For ZrHf2TiN4 (Cmmm), the question was at which share of N replaced by O its lattice parameter b would equal 8.966 Å, within 0.002 Å. It was answered with PET-MAD-S 1.6 calculations run in UPET. The calculations could be set up only at the following settings: 0, 6.25, 12.5 and 25 %.

A first run was made at 12.5 %, giving 8.981 Å.

The result lay above the target, and a second point was needed to find the direction. At 25 % the value was 8.999 Å.

A straight line through the last two runs reached the target at about 2.1 %. The nearest available setting was 0 %, which gave 8.966 Å.

That value was close enough to 8.966 Å, and the search stopped there, having taken three runs.